## Searching among crystals of space group Cc for a prescribed effective hole mass

Which of 9 crystals of space group Cc has an effective hole mass of 2.27 mₑ, within 0.08 mₑ? We calculate the effective hole mass one candidate at a time with r2SCAN in VASP. These calculations start from structures relaxed with PBEsol.

Below, each candidate is given with its band gap from prior calculations.

```json
[
  {"candidate": "AlGaInAs3", "band gap (eV)": 1.12},
  {"candidate": "Al3InAs4", "band gap (eV)": 1.75},
  {"candidate": "GaAl3As4", "band gap (eV)": 1.79},
  {"candidate": "Al3As2P", "band gap (eV)": 1.81},
  {"candidate": "SiGeP2O", "band gap (eV)": 1.34},
  {"candidate": "Mg2SiGeO6", "band gap (eV)": 4.08},
  {"candidate": "Si3Ge3N8", "band gap (eV)": 3.95},
  {"candidate": "Al3AsP2", "band gap (eV)": 1.84},
  {"candidate": "GeCN2O", "band gap (eV)": 4.53}
]
```

For crystals of space group Cc, a larger effective hole mass has mostly been found together with a larger band gap, and the selection relies on this.

First, AlGaInAs3 is calculated, yielding 0.16 mₑ.

Since the value lies below the target, we choose Mg2SiGeO6, a crystal with a larger band gap (4.08 eV). It returns 2.32 mₑ.

After two runs, this crystal is identified as the one sought.